One candidate at a time, MACE-MPA-0 calculations in MACE 0.3.16 give the estimated Vickers hardness of 12 crystals that contain gallium, with the aim of reaching 3.1 GPa within 0.3 GPa.

Values of the bulk modulus for all candidates come from earlier calculations and are shown here.

```
candidate      structure  bulk modulus (GPa)
Al2Ga4PN5           P3m1              128.76
Al2GaIn2P5            Cm               82.73
Al3Ga2As4P          Imm2               78.93
GaIn5As6              Cm               52.95
Ga4SbAs2P           Pmm2               61.22
Al2Ga4Sb2AsP3         Cm               69.91
GaIn3SbAs3          Amm2               46.75
GaIn5As2N4            Cm               91.35
Al2Ga4Sb3P3           Cm               67.00
AlGaInN3            Imm2              156.75
Al4GaSb2As3        I-4m2               65.00
Ga2In4As3P3           Cm               61.60
```

Among crystals that contain gallium, a higher bulk modulus has mostly gone with a higher estimated Vickers hardness in earlier results, and the search uses this as a guide.

The search starts with Al2Ga4Sb2AsP3, which gives an estimated Vickers hardness of 5.3 GPa. With the value too high, a candidate with a lower bulk modulus follows. GaIn3SbAs3, whose bulk modulus is 46.75 GPa, gives 3.0 GPa. This crystal is the one that was looked for, and the search ends after two runs.